For CsPbBrCl2 (P4/mmm), find the share of Cl replaced by I at which the band gap comes to 1.269 eV within 0.005 eV. Each run is a calculation with PBEsol in VASP. The setting must be one of 0, 25, 50, 75 and 100 %, as no other runs are possible.

Starting at 50 %, the result is 1.278 eV. The result lies above the target. To find the direction, a second run is made at 100 %: 1.206 eV. The runs at 50 % and 100 % bracket the target. A run at 75 %, between them, gives 1.255 eV. The target of 1.269 eV lies between the results for 50 % and 75 %, which are neighbouring settings, but neither result is within the tolerance. The closest is 50 %, with 1.278 eV. A straight line between the two results reaches the target at about 60 %.